# A search among crystals of 5 elements for a given formation energy

The question here is which of 9 crystals of 5 elements has a formation energy of -1.9238 eV/atom, within 0.0700 eV/atom. The formation energy is calculated one candidate at a time with PBE in the unnamed code. Earlier calculations provide the volume per atom for every candidate, as summarised below.

| candidate | structure | volume per atom (Å³) |
|---|---|---|
| Zr2Hf2Si4Se3S | I4mm | 18.48 |
| FeCoNi2Pd2Pt2 | Pmmm | 13.54 |
| Zn4Cd4TeSe3S4 | Pm | 25.39 |
| GaInSiGeO7 | P1 | 11.91 |
| NaLi3H8Cl4O4 | C2/m | 12.39 |
| ZnCd8Hg3Se10S2 | P1 | 28.76 |
| HfTi2Ta2NbN6 | Pmm2 | 10.61 |
| CaTi2PbSO5 | Amm2 | 15.15 |
| CaCdAg4I2N2 | I4/mmm | 20.53 |

Among crystals of 5 elements, a larger volume per atom has mostly gone together with a higher formation energy in earlier results. The search uses this as a guide.

The search begins with Zr2Hf2Si4Se3S. Its calculated formation energy is -1.0684 eV/atom. To bring the value down, we go to a smaller volume per atom. The candidate GaInSiGeO7, at 11.91 Å³, gives -1.9283 eV/atom. It matches the target of -1.9238 eV/atom within the tolerance, and the search stops after two runs.